Finding the pressure that gives Ba2Hf2SO5 (Pmmm) a desired mean nearest-neighbour distance

Suppose we need the mean nearest-neighbour distance of Ba2Hf2SO5 (Pmmm) to be 2.2904 Å, within 0.0030 Å. Calculations with PET-OMat-S in UPET tell us which pressure achieves this. Calculations are available only at the following settings: 0, 3, 6, 9 and 12 GPa.

Starting at 9 GPa, the result is 2.2486 Å. The value so far is too low. Since pressure usually brings the atoms closer together, the next setting to try is 3 GPa, which gives 2.2749 Å.

Following a straight line through the previous two results leads to about -0.5 GPa, so the next run is at 0 GPa. It gives 2.2897 Å. This is close enough to 2.2904 Å to end the search, which took three runs in total.